**How to find the strain along [11-20] under uniaxial stress that gives Al2GaIn4P7 (R3m) a wanted volume per atom**

Here we search for the strain along [11-20] under uniaxial stress that gives Al2GaIn4P7 (R3m) a volume per atom of 23.577 Å³, with a tolerance of 0.040 Å³, by running PBE calculations in VASP 6.6.1. Runs are available at -3, -1.5, 0, +1.5 and +3 % and at no other settings.

We start at 0 % and get 23.967 Å³. Our current value is too high. Because stretching a crystal usually gives it more volume, the next run uses −1.5 %, and the result is 23.785 Å³. A straight line through the last two runs reaches the target at about −3.2 %. The nearest available setting is −3 %, which gives 23.596 Å³. That result is close enough to 23.577 Å³, and we can stop.